Finding the strain along the line at right angles to a shortest lattice vector under uniaxial stress that gives YCI (single layer) a chosen mean nearest-neighbour distance

The target is a mean nearest-neighbour distance of 2.227 Å for YCI (single layer), within 0.001 Å. The setting to vary is the strain along the line at right angles to a shortest lattice vector under uniaxial stress. Each run uses LDA in VASP 6.6.1. The available settings are 0, +1.5, +3 and +4.5 %. No others can be used.

At 0 %, the first run yields 2.224 Å.

The value so far is too low. We know that stretching a crystal usually moves its atoms apart. The next setting is therefore +1.5 %. It gives 2.228 Å.

This is within the tolerance. The search ends.